**Matching a prescribed Debye temperature within a set of crystals with the zinc-blende structure**

The question is which of 10 crystals with the zinc-blende structure has a Debye temperature of 478 K, within 20 K. I calculate the Debye temperature for one candidate at a time with r2SCAN+rVV10 in VASP 6.6.1.

From earlier calculations I already have the volume per atom for every candidate:

\begin{tabular}{lr}
\hline
candidate & volume per atom (Å³) \\
\hline
ScN & 14.480 \\
HgTe & 34.971 \\
SiGe & 21.154 \\
GeC & 12.040 \\
BN & 5.884 \\
CdS & 25.135 \\
YN & 18.169 \\
HgS & 25.806 \\
GaN & 11.365 \\
SnC & 16.003 \\
\hline
\end{tabular}

I guide the choice by a trend seen in earlier results for crystals with the zinc-blende structure: those with a larger volume per atom mostly have a lower Debye temperature.

1. My first calculation is for HgS. It gives 152 K.
2. Too low. The next candidate has a smaller volume per atom: SiGe (21.154 Å³). The result is 477 K.

This crystal is the one I was looking for, so the search ends here.